For SrZrO3 (Pnma), the biaxial strain in the (001) plane giving a mean nearest-neighbour distance of 2.208 Å, with a tolerance of 0.001 Å, was searched for. The calculations were carried out at the SevenNet-l3i5+D3(BJ) level using SevenNet 0.13.0. No runs can be carried out except at 0, +0.75, +1.5 and +2.25 %.

Initially, 0 % was used, and 2.195 Å was obtained. So far the result is too low. It is known that stretching a crystal usually moves its atoms apart. Accordingly, +0.75 % is chosen as the next setting, and 2.199 Å is obtained.

The last two results, joined by a straight line, place the target at about +2.44 %. At +2.25 %, the nearest setting available, 2.208 Å was obtained. This lies within the tolerance, and the search is ended.